# Finding a crystal with the wanted Fermi velocity among crystals of space group R3m that contain nitrogen

The question was which of 11 crystals of space group R3m that contain nitrogen had a Fermi velocity of 7.93 ×10⁵ m/s, within 0.20 ×10⁵ m/s. I calculated the Fermi velocity for one candidate at a time with PBEsol in VASP. Values of mean nearest-neighbour distance for all candidates were available from earlier calculations, as follows:

| candidate | mean nearest-neighbour distance (Å) |
|---|---|
| HfTaCN | 2.219 |
| NbVCN | 2.098 |
| ZrTiCN | 2.196 |
| TiMoN2 | 1.946 |
| ZrNbCN | 2.233 |
| ZrHfGeN | 2.376 |
| HfTaN2 | 2.048 |
| TiCrCN | 2.047 |
| ZrHfN2 | 2.102 |
| TiVCN | 2.071 |
| CdSnAsN | 2.326 |

For crystals of space group R3m that contain nitrogen, a larger mean nearest-neighbour distance had mostly gone with a higher Fermi velocity in earlier results. I chose candidates with that in mind.

First I calculated ZrHfN2. Its Fermi velocity was 6.31 ×10⁵ m/s. Too low, so I moved to a larger mean nearest-neighbour distance and tried HfTaCN, whose mean nearest-neighbour distance is 2.219 Å. The result was 7.82 ×10⁵ m/s. Since that was close enough to 7.93 ×10⁵ m/s, this crystal was the one sought.